We want the strain along [11-20] under uniaxial stress at which BN (wurtzite) has a volume per atom of 5.84 Å³, give or take 0.01 Å³. The runs below use GFN1-xTB in tblite. The choice is limited to -2.4, -1.6, -0.8 and 0 %, so any answer has to be one of those.

The run at −0.8 % is the starting point, and it yields 5.87 Å³.

At this point the result is too high. The physics helps here: stretching a crystal usually gives it more volume. So −2.4 % is the sensible next step, and it returns 5.80 Å³.

A straight line through the last two runs reaches the target at about −1.49 %. The nearest available setting is −1.6 %, which gives 5.84 Å³.

The result is within the tolerance around the target, which ends the search after three runs.

Here is the full list of runs, in the order I ran them:

| strain (%) | volume per atom (Å³) |
|---|---|
| −0.8 | 5.87 |
| −2.4 | 5.80 |
| −1.6 | 5.84 |